**Matching a given elastic constant C12 among crystals of space group P3m1 that contain silver**

This section searches 12 crystals of space group P3m1 that contain silver for one whose elastic constant C12 is 90.5 GPa, within 2.0 GPa. Each candidate is calculated separately with PET-OMat-S in UPET. The candidates and their formation energies, taken from earlier calculations, are as follows.

| candidate | formation energy (eV/atom) |
|---|---|
| CuAgAuSn | 0.029 |
| In3Ag5Au4 | -0.114 |
| Al3CuAg | -0.058 |
| InCoAgPd | 0.161 |
| GaCuAg | 0.026 |
| K3NaAg8 | -0.032 |
| AlCoAg | 0.060 |
| Ag2RhIr | 0.157 |
| AlCu7Ag8 | 0.070 |
| Ag2AuSb | 0.109 |
| CoCu5Ag2 | 0.164 |
| In3NiAg | -0.057 |

For crystals of space group P3m1 that contain silver, a higher formation energy has in earlier results usually been accompanied by a higher elastic constant C12. The next candidate was selected accordingly. For the first candidate, CoCu5Ag2, the elastic constant C12 comes out as 114.2 GPa. The value exceeds the target. The next candidate therefore has a lower formation energy: AlCu7Ag8, at 0.070 eV/atom, which gives 93.6 GPa. A linear estimate from the last two results places the target near a formation energy of 0.056 eV/atom. The closest remaining candidate is AlCoAg (0.060 eV/atom), which gives 90.3 GPa. Its value lies within the tolerance, and it is thus the crystal sought.